**Biaxial strain in the (100) plane needed for the target minimum direct gap of BaSrTi2O6 (P4/mmm)**

At which biaxial strain in the (100) plane does the minimum direct gap of BaSrTi2O6 (P4/mmm) come to 4.046 eV, within 0.008 eV? We answer this with GLLB-SC calculations in GPAW 26.7.0. All calculations use structures relaxed with PBEsol. Calculations can be run at -1.2, 0, +1.2 and +2.4 % and at no other settings.

Starting at 0 % gives 4.026 eV. This falls short of the target. To learn the direction, we run at +2.4 % and get 3.894 eV. The last step moved away from the target. At -1.2 %, on the other side, the result is 4.049 eV. The result meets the target of 4.046 eV within tolerance, and the search is complete. Interpolated between runs, exactly 4.046 eV corresponds to about -1.04 %.